For PbI2 (CdI2 type), we search for the biaxial strain in the (0001) plane that yields a density of 6.152 g/cm³ within 0.007 g/cm³, running PET-OMat-S+D3(BJ) calculations in UPET 0.3.1. Only the settings -2.25, -1.5, -0.75 and 0 % enter the calculations, so the answer must come from among them.

Starting at 0 %, we find 6.107 g/cm³.

The current result is too low, and stretching a crystal usually lowers its density. The next run therefore uses −0.75 % and yields 6.152 g/cm³.

With this result inside the tolerance, the search concludes.